Finding the pressure that gives HfW2CN2 (P3m1) a chosen density

For HfW2CN2 (P3m1), we look for the pressure at which the density comes to 15.186 g/cm³, within 0.030 g/cm³. Each run is a calculation with PET-OMat-S in UPET. Calculations are available only at the following settings: 0, 3, 6, 9 and 12 GPa.

At 0 GPa, the first calculation gives 14.856 g/cm³. The value so far is too low. Since pressure raises the density, the next setting should lie on the side this indicates, so we try 3 GPa. It gives 15.000 g/cm³. A linear estimate from the last two runs puts the target at about 6.9 GPa. The nearest setting we can use is 6 GPa, and it gives 15.139 g/cm³. The last step went the right way but not far enough, so the next run is at 9 GPa, further on. It gives 15.272 g/cm³. The results for 6 GPa and 9 GPa enclose the target of 15.186 g/cm³. These two settings are neighbours, so there is nothing in between to try, and neither result lies within the tolerance. The closest result is the one for 6 GPa, namely 15.139 g/cm³. On a straight line between the two, the target corresponds to roughly 7.1 GPa.